### Control of mean nearest-neighbour distance in ScAlN2 (P3m1) by strain along [11-20] under uniaxial stress

This memo describes a search for the strain along [11-20] under uniaxial stress at which ScAlN2 (P3m1) has a mean nearest-neighbour distance of 1.931 Å, with a tolerance of 0.001 Å. The calculations use PBEsol in VASP. Only the following settings can be evaluated: -3.6, -2.4, -1.2 and 0 %.

The search begins at 0 %, which gives 1.940 Å. The value so far is too high. Since stretching a crystal usually moves its atoms apart, the next run uses -2.4 %, which gives 1.934 Å. Drawing a straight line through the two most recent results gives an estimate of about -3.6 %. At -3.6 %, the nearest setting available, the value is 1.931 Å. The result agrees with the target of 1.931 Å within the tolerance, so no further runs are needed.

All runs discussed in the preceding text are summarized in the table below, in order of execution.

```
strain (%)  mean nearest-neighbour distance (Å)
0                                         1.940
-2.4                                      1.934
-3.6                                      1.931
```